The aim is to find, among 13 crystals of space group P-6, a crystal whose mean nearest-neighbour distance is within 0.0400 Å of 2.4476 Å. Each candidate is calculated in turn with PBE in VASP.

The known mean atomic mass of the candidates is as follows:

```
candidate,mean atomic mass (u)
ZnW6SiTe6,140.2
Ba2MgS3,65.9
Zr3Si3N8,33.6
ZrMoO2,54.8
Co4AgRh,74.4
Hf6AlBSb,136.7
Hf3Si3N8,52.3
Ti3Si3N8,24.3
Pd3Ru3Si2Ge,83.5
Y3Al3Ni2Pd,63.5
LaYCl6,55.1
Ti3Co3Si2Ge,49.9
HfCrN2,64.6
```

Previous results for crystals of space group P-6 link a higher mean atomic mass mostly to a larger mean nearest-neighbour distance, and the choice is based on this. We start with ZrMoO2, whose mean nearest-neighbour distance comes out as 2.1443 Å. The value falls short of the target, so Pd3Ru3Si2Ge, with a higher mean atomic mass of 83.5 u, comes next and gives 2.4641 Å. It is thus the crystal sought, identified after two runs.